### Finding a crystal with a target ionisation energy among films that contain hafnium

Among 12 films that contain hafnium, I look for an ionisation energy of 5.8 eV within 0.1 eV. Each candidate is calculated in turn with PBEsol in the unnamed plane-wave code.

For each candidate, earlier calculations provide the band gap, which I list below.

```
candidate           crystal structure                     film  band gap (eV)
K2HfSb2S6(10-10)                  P-3                    5.9 Å          0.927
Hf2Ti2SeO7(100)                     –  12 Å, Se at the surface          1.319
HfCu2Se3(110)                    C2/m                    7.5 Å          1.029
HfSnO4(100)                      Cmmm                   13.6 Å          1.501
HfPtSn2Te8(110)                     –  11 Å, Hf at the surface          0.303
ThHfSi2O8(100)                  I-4m2                    3.4 Å          3.722
MgHfIn2O6(11-20)                P-3m1                    5.2 Å          1.756
HfTiO4(001)                   P-42_1m                   18.5 Å          2.442
HfSiO4(010)                      Cmmm                   13.0 Å          1.528
Ba2HfSe4(100)                  I4/mmm                    7.7 Å          0.818
La2MgHfSeO5(11-20)                  –  11 Å, Se at the surface          2.688
Hf2SO3(110)                         –   11 Å, S at the surface          0.246
```

In earlier results for films that contain hafnium, candidates with a larger band gap mostly showed a higher ionisation energy. I choose the next candidate accordingly.

A first calculation for ThHfSi2O8(100) yields 7.0 eV. Since the value is too high, the next candidate should have a smaller band gap. I take HfTiO4(001) (2.442 eV), which yields 5.1 eV. A straight line through the last two results puts the target at a band gap of about 2.914 eV. Of the remaining candidates, La2MgHfSeO5(11-20) (2.688 eV) comes closest and gives 6.8 eV. I stopped the search once no untried candidate remained with band gap between 2.442 eV and 2.688 eV, the range implied by my results and by the search rule. In total I made three runs. The closest I came was HfTiO4(001)'s 5.1 eV.